For HfTiNb2O8 (Pm), I searched for the pressure that sets its volume per atom to 11.57 Å³, within 0.02 Å³, using PET-MAD-S 1.6 in UPET 0.3.1. The settings available to me were limited to 0, 2, 4 and 8 GPa.

My first run, at 8 GPa, gives 11.27 Å³.

So far the value was too low. It is well established that pressure lowers the volume per atom, so the next setting to try was 2 GPa, and it gave 11.56 Å³.

That is close enough to the target of 11.57 Å³, so the search ends after two runs.